Searching crystals that contain bismuth for a target effective hole mass

The target is an effective hole mass of 0.715 mₑ, within 0.030 mₑ, and the candidates are 8 crystals that contain bismuth. Calculations with PBE+D3 in GPAW 26.7.0 are run for one candidate after another. The calculations start from structures that were relaxed earlier with PBE+D3(BJ).

The following table gives the band gap of the candidates, as obtained in earlier calculations.

| candidate | structure | band gap (eV) |
|---|---|---|
| Bi4Sb4Te5Se6S | Pm | 0.342 |
| BiSBr | Pnma | 1.900 |
| BiSbI6 | R3 | 2.135 |
| BiSbTeSe2 | R3m | 0.339 |
| Bi4S4Br3Cl | Pm | 1.865 |
| Bi2Sb2TeS5 | Cm | 0.334 |
| Bi2S2BrCl | Pmn2_1 | 1.858 |
| Bi4S4BrCl3 | Pm | 1.823 |

Previous results for crystals that contain bismuth point to a common trend, in which candidates with a larger band gap mostly have a larger effective hole mass. This trend is used to pick the next candidate.

For the first candidate, Bi4S4Br3Cl, the calculation gives 0.820 mₑ. The last result exceeds the target, so Bi4S4BrCl3 is calculated next, with a smaller band gap of 1.823 eV. It gives 0.722 mₑ. This crystal is the one that was looked for, so the search ends here.